For LiZnSb (P6_3mc), the aim is a mean nearest-neighbour distance of 2.646 Å, within 0.004 Å. The pressure is varied, and each setting is calculated with r2SCAN in GPAW 26.7.0. Calculations are available only at 0, 1.5, 3 and 6 GPa.

The initial run is made at 0 GPa and gives 2.728 Å. Because pressure usually brings the atoms closer together, the search can respond to a value that is too high in a definite way. It continues with 1.5 GPa. That run gives 2.703 Å. A straight line through the last two runs reaches the target at about 4.9 GPa. The nearest available setting is 6 GPa, which gives 2.644 Å. This lies within the tolerance of the target, and the search ends.

All runs discussed so far are collected in the following table, in the order of their execution.

| pressure (GPa) | mean nearest-neighbour distance (Å) |
|---|---|
| 0 | 2.728 |
| 1.5 | 2.703 |
| 6 | 2.644 |